# Finding the biaxial strain in the (111) plane at which CaO (rock salt) reaches a given birefringence

At which biaxial strain in the (111) plane does the birefringence of CaO (rock salt) reach 0.000, within 0.001? LDA calculations in Quantum ESPRESSO answer this. Calculations are available only at the following settings: -1.6, -0.8, 0, +0.8 and +1.6 %.

Starting at +1.6 %, the value comes out as -0.011.

Because the first setting lay at the limit of the range and the value came out too low, only one side is left to search. The run at 0 % gives 0.000. The result meets the target of 0.000 within the tolerance, so no further run is needed. The search took two runs.